At which share of Rb replaced by Ag does the bulk modulus of RbCl (rock salt) reach 39.57 GPa, within 2.00 GPa? This is determined here through PBEsol calculations in VASP 6.6.1. The runs were restricted to 0, 25, 75 and 100 %, and no other settings can be evaluated.

The run at 100 % returns 57.26 GPa. An extreme setting was used for the first run, and the resulting value exceeded the target. The remaining settings all lie on one side of it. Of these, 25 % came next and gave 21.28 GPa. The straight line through the previous two results meets the target at about 63 %. Taking the nearest available setting, 75 %, the value obtained is 39.16 GPa. The value is sufficiently close to the target of 39.57 GPa, and the search is complete after three runs.